How the share of Pd replaced by Co can bring TiPdGe (P-62m) to a wanted formation energy

In this section I look for the share of Pd replaced by Co that brings the formation energy of TiPdGe (P-62m) to -0.7281 eV/atom, within 0.0070 eV/atom, with calculations done in VASP 6.6.1 at the PBEsol level. Only the settings 0, 33.3, 66.7 and 100 % were available for the runs.

The first run, at 66.7 %, gives -0.6828 eV/atom.

This value is higher than the target, and to find out which way to go a second run was made at 100 %, which gives -0.6705 eV/atom.

Because the last step was in the wrong direction, 33.3 %, on the opposite side, was tried next, and it gives -0.7131 eV/atom.

From a linear estimate based on the last two runs, the target should be reached at about 10 %. Running at the nearest available setting, 0 %, gives -0.7487 eV/atom.

Neither 0 % nor 33.3 % meets the tolerance, although the target of -0.7281 eV/atom lies between their results and the two settings are neighbours. The closest result is -0.7131 eV/atom, from 33.3 %. Drawing a straight line between both results gives about 19 % for the target.